Target: a band gap of 1.64 eV ± 0.02 eV, sought among 8 crystals of space group P3m1 that contain sulfur. Each candidate is a separate HSE06+D3 calculation in VASP. The table below lists the mean nearest-neighbour distance of each candidate, taken from earlier calculations.

| candidate | mean nearest-neighbour distance (Å) |
|---|---|
| AlSiPS | 2.279 |
| W2TeSe2S | 2.510 |
| Si4Se7S | 2.397 |
| Sn4TeS7 | 2.589 |
| AlGePS | 2.317 |
| Hf2TiSe5S | 2.594 |
| Zr2Sn2SeS7 | 2.570 |
| Hf2Sn2SeS7 | 2.558 |

Earlier results for crystals of space group P3m1 that contain sulfur show that those with a larger mean nearest-neighbour distance mostly have a smaller band gap, and this guided the choice of candidates.

The search begins with Hf2TiSe5S, whose band gap comes out at 0.58 eV. As the result falls short of the target, the next candidate has a smaller mean nearest-neighbour distance. AlSiPS (2.279 Å) yields 1.87 eV. Draw a straight line through the last two results. It reaches the target near a mean nearest-neighbour distance of 2.335 Å. The closest remaining candidate is AlGePS (2.317 Å), and it gives 1.72 eV. Too high. Moving to a larger mean nearest-neighbour distance, the search takes Si4Se7S, at 2.397 Å, which returns 1.15 eV. The search ended without a match. On the results gathered and the rule that guided the search, the wanted crystal should have a mean nearest-neighbour distance between 2.317 Å and 2.397 Å, but none of the untried candidates falls in that range. The closest result was that of AlGePS, at 1.72 eV.